Finding a crystal with a given minimum direct gap among crystals that contain tin

The task: find one of 16 crystals that contain tin whose minimum direct gap is 3.494 eV, within 0.090 eV. We calculate candidates one by one with LDA in GPAW.

The table below shows the volume per atom for each candidate, taken from earlier calculations.

| candidate | volume per atom (Å³) |
|---|---|
| HfSnSe2S2 (P3m1) | 22.862 |
| Ba3Sn2 (P4_32_12) | 36.764 |
| Li2ZnSnS4 (I-42m) | 20.035 |
| Si3SnO8 (Pmmm) | 8.789 |
| NaSnP (P6_3mc) | 24.078 |
| SnS2 (P6_3mc) | 21.619 |
| HfSnPb2O6 (P4/mmm) | 13.324 |
| CdSnO2 (I4mm) | 17.121 |
| Si7Sn (Pmm2) | 21.175 |
| Ge3SnO8 (C2/m) | 9.826 |
| SnO2 (CdI2 type) | 12.943 |
| Zn4CdSnO6 (R3) | 12.525 |
| Sn3As4 (P-43m) | 26.191 |
| SiGeSn2O8 (C2/m) | 10.067 |
| GeSnTe2 (R3m) | 27.587 |
| TiSn3O8 (I-42m) | 10.598 |

Earlier data on crystals that contain tin show a trend. Those with a larger volume per atom mostly have a smaller minimum direct gap. We let this trend guide the search.

1. The first candidate is SnO2. Its minimum direct gap comes out as 2.151 eV.
2. We need a higher value, so we move to a smaller volume per atom. Si3SnO8 has 8.789 Å³ and gives 3.433 eV.

So this crystal is the one we want. The search ends.